# Finding the pressure that gives Ti2NiMo3 (Cm) a set volume per atom

The pressure is sought at which the volume per atom of Ti2NiMo3 (Cm) comes to 15.19 Å³ (tolerance 0.02 Å³). Method: PBE in VASP. The search is restricted to the settings 0, 1.5, 3 and 6 GPa.

A first run at 0 GPa yields 15.31 Å³. Value too high. Since pressure lowers the volume per atom, next: 3 GPa, giving 15.07 Å³. A straight line through the last two runs reaches the target near 1.5 GPa. The nearest available setting, 1.5 GPa, gives 15.19 Å³. This lies within the tolerance. Done after three runs.